## The band gap of crystals that contain cadmium: locating a chosen value

One at a time, 8 crystals that contain cadmium are calculated with mBJ in VASP until one shows a band gap of 0.441 eV, within 0.100 eV. Before these calculations, the structures were relaxed with another method, PBE+D3(BJ).

Each candidate's mean atomic mass is known beforehand and appears in the table below.

```json
[
  {"candidate": "CdPTe3", "structure": "C2/m", "mean atomic mass (u)": 105.2},
  {"candidate": "Cd2AsPTe6", "structure": "Cm", "mean atomic mass (u)": 109.6},
  {"candidate": "ZnCdP2O6", "structure": "R3", "mean atomic mass (u)": 33.6},
  {"candidate": "CdPbO2", "structure": "P2_1/m", "mean atomic mass (u)": 87.9},
  {"candidate": "CdPO3", "structure": "R3", "mean atomic mass (u)": 38.3},
  {"candidate": "CdSnO2", "structure": "P2_1/m", "mean atomic mass (u)": 65.8},
  {"candidate": "Ca2CdSnCl8", "structure": "P4mm", "mean atomic mass (u)": 49.6},
  {"candidate": "CdSnO2", "structure": "P4mm", "mean atomic mass (u)": 65.8}
]
```

Among crystals that contain cadmium, a higher mean atomic mass has mostly gone with a smaller band gap in earlier results, and this guides the search.

First comes Ca2CdSnCl8, with a band gap of 3.514 eV. Since the result is too high, the next candidate has a higher mean atomic mass. This is Cd2AsPTe6, at 109.6 u, and it gives 0.413 eV. The crystal thus meets the target within the tolerance, and the search ended.